The aim is to find, among 13 crystals of space group P2_1/m, one with a mean nearest-neighbour distance of 2.6633 Å, within 0.0200 Å. Candidates are calculated one after the other with LDA in SIESTA 5.4.2.

The candidates and their known mean atomic masses:

```
candidate  mean atomic mass (u)
ZrHfO4                       56
Mo2SeS3                      61
Ti2NiCu                      54
Ge2SiN4                      33
HfS3                         69
SnSeS                        77
TiPtSe4                      93
ZrHfSe4                      98
Pd3Ir                       128
K4SiSnO6                     33
ZrHfS4                       66
NiPtGe2                     100
Ti2CuRu                      65
```

Among crystals of space group P2_1/m, a higher mean atomic mass has mostly gone with a larger mean nearest-neighbour distance in earlier results. The search uses this as a guide.

For ZrHfS4, the first candidate, the mean nearest-neighbour distance is 2.5259 Å.

The value is too low. The candidate SnSeS has a higher mean atomic mass, 77 u, and its result is 2.6349 Å.

Below target, so the next candidate is TiPtSe4, with a higher mean atomic mass of 93 u. It gives 2.5218 Å.

TiPtSe4 moved the value away from the target. The mean atomic mass is therefore not the only factor, and the search continues. Since the value is below the target, the search moves to a higher mean atomic mass. NiPtGe2, at 100 u, yields 2.3808 Å.

The result for NiPtGe2 moved away from the target, against the rule of thumb. The mean atomic mass alone does not decide the outcome. The search continues. Since the value is below the target, the search moves to a higher mean atomic mass. Pd3Ir, at 128 u, yields 2.6578 Å.

This matches 2.6633 Å within the tolerance. The search ends here.